**Search among crystals that contain zirconium for a target maximum zone-centre phonon frequency without LO shift**

Sought: a crystal among 13 crystals that contain zirconium whose maximum zone-centre phonon frequency without LO shift is 214.7 cm⁻¹, within 20.0 cm⁻¹. The maximum zone-centre phonon frequency without LO shift is obtained with MACE-MPA-0 in MACE, for one candidate at a time.

Values of the volume per atom from earlier calculations are given below for all candidates.

| candidate | volume per atom (Å³) |
|---|---|
| MgZr2PbO6 (P4/mmm) | 14.49 |
| Zr2HfTiSi8 (Amm2) | 15.99 |
| Ca2ZrSnO6 (Pmm2) | 14.34 |
| SrSc2ZrO6 (P4/mmm) | 13.03 |
| ZrTa (R-3m) | 20.45 |
| Ba4SrZr5O15 (Cmmm) | 15.29 |
| K2ZrRuO6 (Fm-3m) | 13.41 |
| SrZr2PbO6 (Amm2) | 15.06 |
| Zr2TiMoSi4 (Pm) | 16.06 |
| MgZr2ZnO6 (Cm) | 11.45 |
| NaScZr2O6 (Amm2) | 14.61 |
| Sr2ZrTiSe6 (P4/mmm) | 27.27 |
| ZrSnS4 (P-4m2) | 22.23 |

In the earlier results for crystals that contain zirconium, the maximum zone-centre phonon frequency without LO shift was mostly lower for crystals whose volume per atom is larger. This trend guided the order in which candidates were examined.

1. The search begins with SrZr2PbO6, which gives 730.6 cm⁻¹.
2. Since the value is too high, a candidate with a larger volume per atom is chosen. ZrSnS4 (22.23 Å³) gives 298.6 cm⁻¹.
3. The last value lies above the target. Moving to a larger volume per atom, Sr2ZrTiSe6 (27.27 Å³) is calculated, and 226.5 cm⁻¹ is obtained.

The target of 214.7 cm⁻¹ is matched within the tolerance by this crystal, and the search was closed after three runs.